Target: a mean nearest-neighbour distance of 1.717 Å for ZrSi2GeO8 (I-4), within 0.001 Å. Setting to vary: biaxial strain in the (001) plane. Each value is calculated with rigid-ion Morse in LAMMPS. The available settings are -0.75, 0, +0.75 and +1.5 %. No other values can be run.

First run: 0 %. Result: 1.701 Å. We try +0.75 % next, because the value is too low and stretching a crystal usually moves its atoms apart. The run gives 1.708 Å.

A straight line through the last two runs reaches the target at about +1.71 %. The nearest available setting is +1.5 %. It gives 1.716 Å. This meets the target of 1.717 Å. The search took three runs.